## Strain normal to the plane of Na3SbO4 (P-43n) tuned by biaxial strain in the (111) plane

Goal: a strain normal to the plane of 2.8 % (within 0.3 %) for Na3SbO4 (P-43n), to be reached by adjusting the biaxial strain in the (111) plane. All runs used r2SCAN in VASP. Runs were possible only at -2, -1, +1 and +2 %.

Started at +1 %. Result: −1.6 %. The value so far was too low. Since a crystal that is stretched in a plane usually gets thinner across it, the next run used −2 %, on the side this pointed to, and gave 2.6 %. That met the target within the tolerance. The search was closed after two runs.